# Screening of crystals of space group Pmm2 for a chosen estimated Vickers hardness

Which of 13 crystals of space group Pmm2 comes to an estimated Vickers hardness of 3.5 GPa, within 0.2 GPa? Calculations with PET-OMAD-S in UPET, made one candidate at a time, answer this. For each candidate, the bulk modulus was already available from earlier calculations. These values are as follows.

\begin{tabular}{lr}
\hline
candidate & bulk modulus (GPa) \\
\hline
InBAsP & 89.29 \\
GeSn6C5 & 108.10 \\
Al2In2As3P & 63.35 \\
Si11Ge & 85.95 \\
In2SbAs & 45.94 \\
Al4Sb2AsP & 60.97 \\
AlGaSbAs & 55.83 \\
Al4GaInAs4P2 & 68.57 \\
GaIn3Sb3P & 46.73 \\
Si5Sn3 & 64.25 \\
In7BAs8 & 57.48 \\
AlGa2InSb4 & 46.62 \\
Ga6Sb3AsP2 & 58.77 \\
\hline
\end{tabular}

Among crystals of space group Pmm2, a higher bulk modulus has mostly gone with a higher estimated Vickers hardness in earlier results. This guided the choice of candidates. A first calculation for Al2In2As3P gave 4.5 GPa. The value was too high. AlGaSbAs has a lower bulk modulus (55.83 GPa) and gave 4.9 GPa. With AlGaSbAs, the value moved away from the target instead of toward it, so the bulk modulus cannot be the only factor. To bring the value down, I chose In2SbAs, whose bulk modulus is lower at 45.94 GPa. Its result was 3.1 GPa. A straight line through the last two results put the target at a bulk modulus of about 48.14 GPa. Of the remaining candidates, GaIn3Sb3P came nearest (46.73 GPa) and gave 3.4 GPa. That places the crystal within the tolerance, and the search among the candidates ended there.